To find the strain along [0001] under uniaxial stress giving AlNiCu2 (R-3m) a mean nearest-neighbour distance of 2.526 Å (tolerance 0.001 Å), a series of PBEsol calculations was carried out in VASP 6.6.1. The settings open to calculation are limited to 0, +0.75, +1.5 and +2.25 %.

The first run, at 0 %, gives 2.506 Å. At this stage the result is too low. It is known that stretching a crystal usually moves its atoms apart, so the search moved to +0.75 %, which gave 2.516 Å. A linear estimate from the last two runs puts the target at roughly +1.50 %. The closest setting available is +1.5 %, and it gives 2.526 Å. This lies within the tolerance, so the search ends here.